For CsKCr4As4 (C2/m), we look for the pressure at which the change in volume per atom comes to -4.86 %, allowing 0.20 % either way. We use PET-OMat-S in UPET 0.3.1 for each calculation. One practical point before we go on: calculations can be done only at 1, 2, 3 and 4 GPa.

The calculation at 1 GPa comes first and gives -2.79 %. Here is what we know so far: the first run used the end of the range, and its value is too high. The remaining settings all lie on one side of it. Trying 3 GPa next, we get -6.35 %. If we draw a straight line through the last two results, it hits the target at about 2.2 GPa. We run the nearest available setting, 2 GPa, and get -4.78 %. This result is within the tolerance, and we are done after three runs.

Here are all the runs from this walkthrough, shown in the order we ran them.

```
pressure (GPa)  change in volume (%)
1                              -2.79
3                              -6.35
2                              -4.78
```